Using GPAW 26.7.0 at the HSE06@PBE level, we search for the biaxial strain in the (100) plane at which the band gap of Ga2AsP (P-4m2) equals 1.986 eV within 0.008 eV. The crystal structures were relaxed beforehand with PBEsol. The available runs are restricted to settings of -0.5, 0, +0.5 and +1 %.

An initial calculation at +0.5 % yields 1.862 eV.

Because the value is too low and one run alone does not reveal which way to proceed, a second calculation at +1 % is carried out. It returns 1.752 eV.

A linear estimate based on the last two runs places the target near -0.06 %. The closest available setting is 0 %, which yields 1.968 eV.

The direction was right but the step too small. A run at -0.5 %, further along, gives 1.987 eV.

The value thus meets the target of 1.986 eV within the stated tolerance, and the search ends here after four runs.

Between the runs, a value of exactly 1.986 eV is expected near -0.474 %.